# A crystal with a chosen density of states near the Fermi level among crystals of four elements

Using BLYP in VASP, we calculate the density of states near the Fermi level of 9 crystals of four elements one after another until one reaches 0.363 states/eV per atom within 0.020 states/eV per atom. We use crystal structures that were previously relaxed with r2SCAN. The table below lists the mean atomic mass of each candidate, which is known beforehand.

```
candidate  structure  mean atomic mass (u)
BaHfFe2O6     P4/mmm                  52.4
TiMoSiC          R3m                  46.0
Nb2V2CN3        P4mm                  42.7
Ti2Nb2CN3       P4mm                  41.9
Al3NiCuPt       Amm2                  66.4
Hf2Nb2CN3       P4mm                  74.6
Zr2Nb2CN3       P4mm                  52.8
Al3CoNiCu       Amm2                  43.7
In4SbPN2          Cm                  80.0
```

For crystals of four elements, earlier results link a higher mean atomic mass to a lower density of states near the Fermi level in most cases, which directs the search. Starting with Nb2V2CN3, we find a density of states near the Fermi level of 0.756 states/eV per atom. The value exceeds the target, and we choose Al3NiCuPt, whose mean atomic mass is higher at 66.4 u. It gives 0.312 states/eV per atom. This is too low, so we turn to a crystal with a lower mean atomic mass: Zr2Nb2CN3, with 52.8 u, gives 0.360 states/eV per atom. This crystal therefore matches the target of 0.363 states/eV per atom, and the search stops after three runs.